Among 11 crystals of space group F-43m, which one has a density of 7.441 g/cm³, within 0.200 g/cm³? I find out with PBE calculations in VASP 6.6.1, one crystal at a time.

The mean atomic mass of each candidate is already known and listed below.

| candidate | mean atomic mass (u) |
|---|---|
| Cu2Mo | 74.35 |
| Si3F4 | 22.89 |
| TiTeS4 | 50.62 |
| AlInH4 | 24.31 |
| WSiGe4 | 83.74 |
| Sn5H | 99.09 |
| Zr4Ag | 94.55 |
| BaMo2 | 109.74 |
| Li5BiS | 39.39 |
| WSi4B | 51.16 |
| NbPO4 | 31.31 |

To pick candidates, I rely on what earlier results show for crystals of space group F-43m: those with a higher mean atomic mass mostly have a higher density.

My first calculation is for Si3F4, which gives 2.411 g/cm³.

I need a higher value, so I go to a crystal with a higher mean atomic mass. For Zr4Ag, with 94.55 u, I get 5.817 g/cm³.

The result is below the target. I therefore choose BaMo2, with a higher mean atomic mass of 109.74 u, and get 7.429 g/cm³.

This is the crystal I was after, which ends the search.